## Tuning the in-plane stress of Zn2Fe3Ni5 (P4/mmm) through the biaxial strain in the (001) plane

Which biaxial strain in the (001) plane brings the in-plane stress of Zn2Fe3Ni5 (P4/mmm) to 2.08 GPa, give or take 0.20 GPa? The answer comes from PET-OMat-S calculations in UPET. At present, the runs are limited to -1.5, -0.75, +0.75 and +1.5 %.

At -0.75 %, the starting run gives -1.25 GPa. So far the result is too low, and more stretching needs more tensile stress. This points to +1.5 % as the next setting. It gives 2.22 GPa. That result is close enough to 2.08 GPa, and the search stops after two runs.